The question here is at which pressure the lattice parameter c of Al2B2AsN3 (R3m) reaches 36.8828 Å, within 0.0400 Å. We answer it with PBE+D4 calculations in CP2K. We can run the calculation at 0, 1, 2 and 3 GPa, and at no other setting.

We start at 2 GPa and obtain 36.7914 Å.

The result so far is too low, and pressure usually shortens the lattice parameters. On that basis the search continues with 0 GPa, which returns 37.2405 Å.

The runs at 0 GPa and 2 GPa fall on either side of the target. We therefore run at 1 GPa, between them, and get 37.0049 Å.

Settings 1 GPa and 2 GPa bracket the target of 36.8828 Å, but neither result lies within the tolerance, and there is no available setting between them. The best we can report is 2 GPa, which gave 36.7914 Å. Linear interpolation between the two places the target at about 1.6 GPa.